The aim is to find the volume per atom at which Si (bcc) attains a pressure of −3.5 GPa, to within 0.6 GPa. Calculations with RPBE in the unnamed code provide the answer. Only the settings 14.205, 14.276, 14.797, 15.389, 15.981 and 16.573 Å³ enter the calculations, so the answer must come from among them.

The first run, at 14.797 Å³, gives 0.0 GPa.
The current result is too high, and a smaller volume means a higher pressure. The next run therefore uses 15.981 Å³ and yields −5.8 GPa.
A straight line through the last two runs reaches the target at about 15.511 Å³. The nearest available setting is 15.389 Å³, and it gives −3.1 GPa.
This meets the target of −3.5 GPa within the tolerance, so no further runs are needed.